For Nb4CN3 (P3m1), the density is to reach 6.587 g/cm³, within 0.007 g/cm³. The biaxial strain in the (0001) plane needed for this is found with PET-MAD-S 1.6 calculations in UPET. Values can be obtained at -2.25, -1.5, -0.75 and 0 %, but not in between.

A first run is made at 0 %. The result is 6.536 g/cm³. So far the value is too low. It is known that stretching a crystal usually lowers its density. The search therefore moves to -1.5 %, which gives 6.610 g/cm³. A straight line through the last two runs reaches the target at about -1.03 %. The nearest setting available is -0.75 %. It gives 6.574 g/cm³. The search ends without a match. -1.5 % and -0.75 % are adjacent settings, and their results bracket 6.587 g/cm³. Neither is close enough. -0.75 % comes closest, at 6.574 g/cm³. Between the two, a straight line crosses 6.587 g/cm³ at about -1.02 %.